Starting from 11 point defects in crystals that contain oxygen, candidates were calculated one by one with PBEsol in the unnamed plane-wave code to find one with a change in volume per atom of 4.647 %, within 0.200 %.

For each candidate, the distance to the site's neighbours from earlier calculations is given here.

```
candidate  crystal structure                                             defect  mean distance to neighbours (Å)
MgZn7O8                 P3m1                          F-doped, cell of 48 atoms                            2.172
MgSnO3                   R-3                         Si-doped, cell of 40 atoms                            1.845
GaCuO2              P6_3/mmc                          N-doped, cell of 32 atoms                            1.910
VSeO4                 P2_1/c                                           3.12% Cl                            2.357
La2O3                   C2/m  25% Ba, −4.5% biaxial strain in the (11-20) plane                            2.642
LiMg6MnO8             P4/mmm                          H-doped, cell of 32 atoms                            2.191
GeO2                P4_2/mnm                         Au-doped, cell of 24 atoms                            2.022
ZnAg2SiO4                 Pc                         As-doped, cell of 32 atoms                            2.367
WO3                   P6/mmm                                           11.1% Pt                            1.914
KNbO3                   P4mm                         Hf-doped, cell of 30 atoms                            2.075
ZnNi3O4                 R-3m                         Al-doped, cell of 32 atoms                            1.940
```

In earlier results for point defects in crystals that contain oxygen, those with a larger distance to the site's neighbours mostly also had a larger change in volume per atom, and this trend guided the search.

The first candidate was N-doped GaCuO2, with a change in volume per atom of 0.401 %. This was too low, so a crystal with a larger distance to the site's neighbours came next: As-doped ZnAg2SiO4, with a distance to the site's neighbours of 2.367 Å. It gave 3.119 %. A straight line through the last two results put the target at a distance to the site's neighbours of about 2.624 Å. Of the crystals left, La2O3 with 25% Ba came nearest (2.642 Å), and it gave 4.592 %. This crystal satisfied the target within the tolerance, and no further candidates were checked.